The question is which of 10 crystals of space group P4/mmm has a volume per atom of 13.748 Å³, within 0.300 Å³. Candidates were calculated one after another with r2SCAN using VASP. The mean atomic mass of each candidate is already known and is listed below.

| candidate | mean atomic mass (u) |
|---|---|
| Sr2TaInO6 | 57 |
| KScRu2O6 | 38 |
| Ca2TiVO6 | 27 |
| TiIn | 81 |
| TiAlCu2 | 50 |
| Ta2Al5Pt | 86 |
| Sr2InPO6 | 42 |
| PdPtW6 | 176 |
| CdSb | 117 |
| Ba2TaSbO6 | 67 |

Earlier results for crystals of space group P4/mmm show that those with a higher mean atomic mass mostly have a larger volume per atom. This relation was used to guide the choice of candidates.

1. The search was begun with Ca2TiVO6, for which 11.168 Å³ was obtained.
2. Too low a result led to the choice of a crystal with a higher mean atomic mass, namely TiAlCu2 (50 u), which yielded 13.559 Å³.

With this, the sought crystal was found after two runs in total.